Data on ZnAlCd (P4mm): density versus strain along [110] under uniaxial stress

At which strain along [110] under uniaxial stress does the density of ZnAlCd (P4mm) come to 6.682 g/cm³, within 0.006 g/cm³? The question was answered with LDA calculations carried out in SIESTA 5.4.2. Runs are available at -3, -2, -1 and 0 % and at no other settings, which means the setting in question can only be one of these.

The initial run is made at 0 % and gives 6.596 g/cm³.

It is known that stretching a crystal usually lowers its density. With the current value too low, this pointed the search toward -2 %, and the run there gave 6.665 g/cm³.

Since the step was in the right direction yet too small, the next setting, -3 %, lies further on. It gives 6.696 g/cm³.

No available setting met the tolerance. The target 6.682 g/cm³ lies between the results for -3 % and -2 %, which are neighbours among the settings, but neither came close enough. The nearer of the two is -3 %, at 6.696 g/cm³, and a straight line between the two results reaches the target at about -2.5 %.